Share of S replaced by O as a control parameter for the lattice parameter a of CaS (rock salt)

This section describes a search for the share of S replaced by O that brings the lattice parameter a of CaS (rock salt) to 5.196 Å, with a tolerance of 0.050 Å. All runs use PBEsol in VASP. Only the settings 0, 25, 50, 75 and 100 % are available for runs.

At 100 %, a value of 4.776 Å is obtained in the first run. With the first run made at a limit of the range and its value too low, settings on only one side are left for consideration. 50 % is selected next. The result is 5.290 Å. Between 50 % and 100 %, where the target is known to lie, a run at 75 % is made and gives 5.059 Å. The search ends without a match. Between 50 % and 75 %, which are neighbours among the available settings, the target of 5.196 Å is crossed, yet both results fall outside the tolerance. 50 % comes closest, giving 5.290 Å. Linear interpolation places the target at about 60 %.